Using UPET with PET-OMat-S, we search for the biaxial strain in the (001) plane that gives TaNbIr4Mo2Si4 (Pm) a volume per atom of 14.54 Å³, accepting any result within 0.02 Å³ of this value. The setup permits computations at -2.4, -1.6, -0.8 and 0 %, and no further settings are included in the series.

A first calculation at -1.6 % gives a value of 14.41 Å³. As the current result is too low and stretching a crystal usually gives it more volume, the search continues on the side this indicates, with 0 %. That run gives 14.69 Å³.

A linear estimate based on the two latest runs puts the target near -0.86 %. Running at -0.8 %, the nearest available setting, we obtain 14.55 Å³. The result therefore agrees with the target of 14.54 Å³ within the tolerance, and no further runs are needed.